**Finding the biaxial strain in the (010) plane that gives Sn3Sb2Te6 (C2/m) a target density**

We look for the biaxial strain in the (010) plane at which Sn3Sb2Te6 (C2/m) has a density of 6.46 g/cm³, within 0.01 g/cm³, and run PET-OMAD-S calculations in UPET to find it. Runs exist only at the following settings: 0, +0.5, +1 and +1.5 %.

The search begins at 0 %, which gives 6.52 g/cm³. Because the value is too high and stretching a crystal usually lowers its density, the search chooses +1 % next. That run returns 6.40 g/cm³. A straight line through the two latest runs hits the target at roughly +0.50 %. At +0.5 %, the nearest available setting, the result is 6.46 g/cm³. That matches the target of 6.46 g/cm³ within the tolerance, and the search ends after three runs.